To find the biaxial strain in the (010) plane that brings the maximum zone-centre phonon frequency without LO shift of Si2N2O (Cmc2_1) to 1038.54 cm⁻¹ within 3.00 cm⁻¹, a series of PBEsol calculations was run in Quantum ESPRESSO. Calculations are, however, available only at 0, +1.2, +2.4 and +3.6 %, so the answer must be drawn from these settings alone.

Starting at 0 %, one obtains 1056.48 cm⁻¹. At the extreme setting tried first, the value came out too high. This leaves only the settings on one side of it, and of these +2.4 % is the next to be tried, yielding 1014.27 cm⁻¹. Taking the last two results to lie on a straight line gives an estimate of about +1.0 %, and the run is made at the nearest available setting, +1.2 %. It gives 1036.67 cm⁻¹. With the target met to within the tolerance, nothing further is required.